### Determination of the share of Si replaced by Ge at which Si3C2 (Cm) attains a given formation energy

The formation energy of Si3C2 (Cm) is to be brought to 0.539 eV/atom, with a tolerance of 0.020 eV/atom, by varying the share of Si replaced by Ge. All values are obtained from PBE calculations in GPAW. Only a limited set of settings is available for the calculations, namely 0, 16.7, 66.7, 83.3 and 100 %.

The search is begun at 0 %, where 0.440 eV/atom is found. At the first setting, which lies at one end of those available, the value is too low. It follows that the next candidate is 16.7 %. This run gives 0.550 eV/atom. The target of 0.539 eV/atom is thus met within the tolerance, and the search is complete after two runs. Interpolation between the calculated points places exactly 0.539 eV/atom at roughly 15.0 %.